The 10 crystals of space group P-6m2 that contain sulfur are searched for a minimum direct gap of 1.209 eV, within 0.030 eV, by calculating one candidate at a time with r2SCAN+rVV10 in VASP.

Values of mean nearest-neighbour distance for the candidates, taken from earlier calculations:

| candidate | mean nearest-neighbour distance (Å) |
|---|---|
| Al2SeS | 2.38 |
| WMoSe2S2 | 2.47 |
| InS | 2.52 |
| MoSeS | 2.47 |
| SnPbSeS | 2.69 |
| BePbS2 | 2.34 |
| GaInS2 | 2.43 |
| MoSnS4 | 2.50 |
| ZnSnS2 | 2.42 |
| WSeS | 2.47 |

In earlier results for crystals of space group P-6m2 that contain sulfur, the minimum direct gap is mostly smaller where the mean nearest-neighbour distance is larger. Candidates are chosen accordingly.

Al2SeS comes first and gives 2.679 eV. The result is too high, so SnPbSeS follows, with a larger mean nearest-neighbour distance of 2.69 Å. It yields 0.929 eV. Too low, hence a smaller mean nearest-neighbour distance. InS, at 2.52 Å, gives 1.216 eV. The target of 1.209 eV is met by InS, with 1.216 eV, after three runs.